The target is a substitution energy of 2.8 eV, with a tolerance of 0.1 eV. There are 10 nitrogen-doped crystals that contain sulfur to choose from. We calculate them one at a time, with MACE-MPA-0+D3(BJ) in MACE. Earlier calculations give the distance to the site's neighbours of each candidate. The table below lists these values.

| candidate | crystal structure | defect | mean distance to neighbours (Å) |
|---|---|---|---|
| Ga4Se3S | P3m1 | N-doped, cell of 32 atoms | 1.97 |
| MoTeS | P6_3mc | N-doped, cell of 24 atoms | 2.01 |
| Cs4SnS4 | P-43m | N-doped, cell of 36 atoms | 2.11 |
| WMo3S8 | Pmm2 | N-doped, cell of 24 atoms | 2.04 |
| SnS2 | P6_3mc | N-doped, cell of 24 atoms | 2.18 |
| WMoSe2S2 | P3m1 | N-doped, cell of 24 atoms | 2.00 |
| Sn4SeS7 | Pm | N-doped, cell of 24 atoms | 2.20 |
| Mo4Se5S3 | P3m1 | N-doped, cell of 36 atoms | 2.04 |
| Mo4TeSe5S2 | P3m1 | N-doped, cell of 36 atoms | 2.04 |
| ZrSnSeS3 | P3m1 | N-doped, cell of 24 atoms | 2.17 |

Here is a useful pattern from earlier results. Among nitrogen-doped crystals that contain sulfur, the substitution energy is mostly higher when the distance to the site's neighbours is larger. This guides the search.

We start with N-doped ZrSnSeS3. The calculation gives 2.4 eV.

The result is below what we want. We turn to N-doped Sn4SeS7, which has a larger distance to the site's neighbours of 2.20 Å. Its calculation gives 2.7 eV.

This crystal is the one we wanted. The search ends after two runs.